Among 12 crystals of space group Cc, the aim is to find one whose band gap equals 1.824 eV to within 0.080 eV. Candidates are calculated one after another with PBE+D3(BJ) in GPAW. All calculations start from structures relaxed beforehand with PBEsol.

For all candidates, the mean atomic mass is already available, as listed below.

| candidate | mean atomic mass (u) |
|---|---|
| AlGaInN3 | 42.3 |
| Ge2SiN4 | 32.8 |
| Hg2SeS | 128.1 |
| ZnP2O6 | 24.8 |
| AlGaInAs2P | 65.4 |
| Ga2S3 | 47.1 |
| Al2GaSb3 | 81.5 |
| Al2GaP3 | 36.1 |
| Al2S3 | 30.0 |
| Cd4SiS6 | 60.9 |
| Al2GaAs3 | 58.1 |
| In2S3 | 65.2 |

Within crystals of space group Cc, earlier results link a higher mean atomic mass to a smaller value of band gap in most cases. The candidates are chosen accordingly.

Starting with Al2GaAs3, the band gap is found to be 1.481 eV. Too low a value calls for a lower mean atomic mass, so Ga2S3 (47.1 u) follows. It gives 1.884 eV. This crystal matches the target 1.824 eV, so the search stops here after two runs.